10 films with (001) faces that contain oxygen. Looking for a minimum direct gap of 3.43 eV (within 0.07 eV). One calculation per candidate, PBEsol in VASP 6.6.1. Earlier calculations give the mean nearest-neighbour distance of each candidate. They are listed below.

```
candidate     crystal structure    film  mean nearest-neighbour distance (Å)
CdSe2O5(001)               C2/c  13.1 Å                                1.777
CaO(001)              rock salt   7.2 Å                                2.349
TeO2(001)              P4_32_12   7.4 Å                                1.899
MgSiO3(001)                C2/m   5.5 Å                                1.691
SiO2(001)              P4_12_12   8.7 Å                                1.592
NaReO4(001)              I4_1/a  11.5 Å                                1.870
ZnSnO3(001)                C2/m   7.5 Å                                1.953
BaO2(001)                I4/mmm  10.3 Å                                1.875
SnO2(001)                 Fd-3m  11.2 Å                                2.083
BaTeO3(001)              P2_1/m  13.5 Å                                2.054
```

We pick using a trend seen before in films with (001) faces that contain oxygen. Those with a larger mean nearest-neighbour distance mostly have a smaller minimum direct gap. The trend is not assumed beyond films with (001) faces that contain oxygen. Run 1 is TeO2(001). Its minimum direct gap comes out at 3.32 eV. Too low a result points to a smaller mean nearest-neighbour distance, and NaReO4(001), at 1.870 Å, is calculated next, yielding 3.44 eV. That matches the target of 3.43 eV. This is the crystal we looked for.